This section determines which share of Zn replaced by Cd brings the band gap of MgZn2O3 (P3m1) to 0.208 eV within 0.050 eV, using PBEsol in the unnamed plane-wave code. Calculations are available only at 0, 25, 50, 75 and 100 %.

The initial run is made at 50 % and gives 0.584 eV. This is too high, and a single run does not show which direction lowers it, so a second run is made at 25 %. It gives 0.802 eV. From a linear estimate through the last two points, the target lies at about 93 %. The next run therefore uses 100 % and gives 0.229 eV. With this result inside the tolerance, the search is complete.